The aim is to find, among 9 crystals of three elements, a crystal whose formation energy is −0.25 eV/atom, to within 0.05 eV/atom. Candidates are calculated one after the other using PBE in VASP 6.6.1. To guide the choice, the mean atomic mass is known for all candidates:

| candidate | structure | mean atomic mass (u) |
|---|---|---|
| PdSbS | P2_13 | 86.75 |
| In5Sb3P2 | I-4m2 | 100.13 |
| Mg7GeN6 | Ibam | 23.34 |
| SrAl3Ga | I-4m2 | 47.66 |
| Mg3SnO | Pm-3m | 41.52 |
| Cr6GaPb | Pm-3 | 73.61 |
| Zn2AlAg | F-43m | 66.40 |
| ScCuS2 | Pmn2_1 | 43.16 |
| TiSi3O8 | Immm | 21.68 |

In earlier results for crystals of three elements, the ones with a higher mean atomic mass mostly had a higher formation energy as well. This serves as a guide for the search. First up is Zn2AlAg, with a result of 0.08 eV/atom. To bring the value down, a crystal with a lower mean atomic mass is needed. SrAl3Ga, with a mean atomic mass of 47.66 u, gives −0.27 eV/atom. This crystal is within the tolerance, and the search is complete.